The pressure at which the lattice parameter c of V12AlSn3 (Pmmm) reaches 9.5067 Å, within 0.0200 Å, is sought by calculations with PBE in VASP. Runs are restricted to 0, 5, 10 and 20 GPa.

The first run, at 0 GPa, gives 9.8053 Å. Because pressure usually shortens the lattice parameters, and the value so far is too high, the search was moved to 10 GPa. A value of 9.6280 Å was found. A linear estimate from the last two runs places the target at about 16.8 GPa. The run is made at 20 GPa, the nearest available setting, and gives 9.4930 Å. This lies within the tolerance of the target, and the search is stopped here.